At what share of S replaced by Se does the formation energy of TaMo2SnS8 (P-6m2) come to -0.7868 eV/atom, within 0.0100 eV/atom? To find out, calculations were run with PBE+D3(BJ) in the unnamed plane-wave code. Calculations are available only at the settings 0, 37.5, 50, 75 and 100 %.

At 75 %, the first calculation yields -0.5632 eV/atom. The first result exceeds the target. To learn which way the value changes, a second run is made at 100 %, and it yields -0.5013 eV/atom. The last step went in the wrong direction, so the next run is made on the other side, at 50 %. It gives -0.6440 eV/atom. The value moved toward the target without reaching it. Continuing in the same direction, a run at 0 % gives -0.7929 eV/atom. The result falls within the tolerance, which ends the search after four runs. Exactly -0.7868 eV/atom would correspond, by interpolation between the runs, to about 2.0 %.

The table below lists all runs described above, in the order in which they were carried out.

```
share replaced (%),formation energy (eV/atom)
75,-0.5632
100,-0.5013
50,-0.6440
0,-0.7929
```